The aim is to find, among 9 crystals of space group P2, one with a band gap of 1.40 eV (tolerance 0.09 eV). Candidates are calculated one by one using LDA in Quantum ESPRESSO 7.5. Before these calculations, all geometries had been optimised using PBE+D3(BJ). The table below gives the known mean atomic mass for every candidate.

```
candidate,mean atomic mass (u)
HfTiI8,124.2
ZrTiCl8,42.3
HfTiF8,37.8
HfTiBr8,86.6
HfSnCl8,58.1
ZrHfCl8,55.3
YTaBr8,90.9
HfTiCl8,51.0
YTaCl8,55.3
```

Among crystals of space group P2, a higher mean atomic mass has mostly gone with a smaller band gap in earlier results. The search used this as a guide.

YTaCl8 is calculated first and gives 1.92 eV.

To bring the value down, a candidate with a higher mean atomic mass is needed. HfSnCl8, whose mean atomic mass is 58.1 u, gives 2.24 eV.

The result for HfSnCl8 moved away from the target, against the rule of thumb, so mean atomic mass does not decide the matter on its own. The search continues. With the result too high, the next choice is HfTiBr8, which has a higher mean atomic mass (86.6 u). The calculation gives 1.64 eV.

Taking the last two results as points on a straight line places the target at a mean atomic mass near 98.0 u. With 90.9 u, YTaBr8 is the nearest remaining candidate. It gives 1.34 eV.

The search ends with this crystal, whose result is within the tolerance.